## Tuning the mean nearest-neighbour distance of Hf3C2 (P6_3/mmc) by pressure

Which pressure gives Hf3C2 (P6_3/mmc) a mean nearest-neighbour distance of 2.222 Å within 0.001 Å? Calculations with PBEsol in CP2K answer this. The accessible settings are limited to 0, 1.5, 3 and 6 GPa.

The first run, at 0 GPa, gives 2.227 Å. The search moves to 3 GPa, because the value is too high and pressure usually brings the atoms closer together. The result there is 2.218 Å. A straight line through the last two results puts the target near 1.7 GPa. We run the nearest available setting, 1.5 GPa, and get 2.223 Å. This meets the target within the tolerance, which ends the search.